We search 14 crystals of space group P3m1 for one with a net spin moment per atom of 1.0 μB (to within 0.1 μB), calculating candidates one by one with PBE in SIESTA.

We start from the density of states near the Fermi level of the candidates, as found in earlier calculations.

```
candidate,DOS within 0.2 eV of the Fermi level (states/eV per atom)
NiCuPt,1.23
TiW3CN3,0.45
TiCrN2,0.64
Fe2NiCu,0.80
Co3Ir2Ru,1.05
TiVCrN3,0.46
CrRuN2,0.45
CoPtAsI,0.64
Co2Ni2SiGe,0.75
La3TiO6,0.26
FeCoNi,0.98
MnCuPt,0.74
NbCrW3N5,0.58
TaNbCrC3,0.34
```

We are guided by a trend from earlier results for crystals of space group P3m1: a higher density of states near the Fermi level mostly comes with a larger net spin moment per atom.

The first result, for TiW3CN3, is 0.1 μB. Since the value falls short, we try FeCoNi, whose density of states near the Fermi level is higher at 0.98 states/eV per atom. It gives 1.7 μB. Drawing a straight line through the latest two results gives a density of states near the Fermi level of about 0.75 states/eV per atom. We calculate Co2Ni2SiGe (0.75 states/eV per atom) and obtain 0.1 μB. A linear estimate from the last two points suggests a density of states near the Fermi level near 0.88 states/eV per atom. Of those left, Fe2NiCu, at 0.80 states/eV per atom, comes closest and yields 1.5 μB. The search ends without a hit. Going by the results so far and the rule we followed, the density of states near the Fermi level of the wanted crystal should lie between 0.75 states/eV per atom and 0.80 states/eV per atom. None of the untried candidates meets this. For reference, the nearest result was 1.5 μB, for Fe2NiCu.